Biaxial strain in its plane and the mean nearest-neighbour distance of CdO (single layer)

We seek the biaxial strain in its plane at which CdO (single layer) has a mean nearest-neighbour distance of 2.213 Å, within 0.002 Å. The answer comes from SevenNet-l3i5 calculations in SevenNet. Only the settings -2.4, -1.2, 0 and +2.4 % are available for runs.

The first run, at 0 %, gives 2.237 Å. The value so far is too high. It is known that stretching a crystal usually moves its atoms apart. The next run therefore used -1.2 % and gave 2.225 Å. Drawing a straight line through the last two results gives about -2.4 %. The run at -2.4 %, the nearest setting, yields 2.214 Å. This meets the target of 2.213 Å within the tolerance. The search ends after three runs.

The following table gives every run, in the order of calculation.

```
strain (%)	mean nearest-neighbour distance (Å)
0	2.237
-1.2	2.225
-2.4	2.214
```